Runs with PBEsol in the unnamed plane-wave code are used to locate the pressure at which the maximum zone-centre phonon frequency without LO shift of NbO2 (I4_1/a) equals 774 cm⁻¹, within 4 cm⁻¹. Available settings for the runs: 0, 1.5, 3 and 6 GPa. No other values can be run.

At 0 GPa the first run gives 747 cm⁻¹. The starting setting was the end of the available range, and its value was too low. The search can move in one direction only. Next: 1.5 GPa, giving 757 cm⁻¹.

A straight line through the last two runs reaches the target at about 4.0 GPa. Nearest available setting 3 GPa: 767 cm⁻¹. Right direction, too short a step. Run at 6 GPa: 787 cm⁻¹. Between 3 GPa and 6 GPa there is no further setting, and the target 774 cm⁻¹ lies between their results without either being within tolerance. Nearest result: 767 cm⁻¹, from 3 GPa. Estimated crossing by straight line: about 4.0 GPa.